Finding the strain along [110] under uniaxial stress that gives Cr3Ge (Pm-3n) a target density

For Cr3Ge (Pm-3n), I want the strain along [110] under uniaxial stress that puts the density at 8.18 g/cm³, within 0.01 g/cm³. The runs use PET-OMAD-S in UPET. Only the settings -3, -2, -1 and 0 % can be calculated here.

The first run, at -3 %, gives 8.30 g/cm³. So far the result is too high, and stretching a crystal usually lowers its density. I therefore tried -1 % next and got 8.22 g/cm³.

Drawing a straight line through the last two results, I expect the target at about 0.0 %. At 0 %, the nearest setting, I get 8.18 g/cm³. This is within the tolerance, so I stopped after three runs.